### Screen of crystals of three elements by minimum direct gap

Using HSEsol in the unnamed code, the minimum direct gap is calculated candidate by candidate until one of the 14 crystals of three elements comes within 0.100 eV of 1.359 eV. These calculations start from structures that had already been relaxed with PBEsol. Known values of mean atomic mass for all candidates are listed here.

```
candidate  structure  mean atomic mass (u)
Ge3Sn3N8        Imm2                    49
K4ZnP2          R-3m                    41
Si5SnC6         P3m1                    28
Hf3CO8           R3m                    56
SrTiO3          P4mm                    37
BeCuN         P2_1/c                    29
Hf3Ge3N8        Imm2                    62
AlGaO3            Cm                    29
CdSiAs2        I-42d                    73
GaIn3O6           R3                    51
ZnSnO3           R32                    46
ZrSi2O6         C222                    27
GaAlN2           R3m                    31
Ca5Zn2O7        C2/m                    32
```

Among crystals of three elements, a higher mean atomic mass has mostly gone with a smaller minimum direct gap in earlier results, and the search uses this as a guide.

First in line is Ge3Sn3N8, with a minimum direct gap of 1.647 eV. That is too high, so a crystal with a higher mean atomic mass comes next: GaIn3O6, with 51 u. It gives 2.965 eV. The result for GaIn3O6 moved away from the target, against the rule of thumb, so mean atomic mass is not all that counts. The search goes on. Since the value is above the target, a candidate with a higher mean atomic mass is chosen: Hf3Ge3N8, at 62 u. Its result is 2.123 eV. A linear estimate from the last two results gives a mean atomic mass of about 72 u. With 73 u, CdSiAs2 is the closest of the remaining crystals, and it yields 1.412 eV. Here the search is complete. This is the crystal that matches 1.359 eV.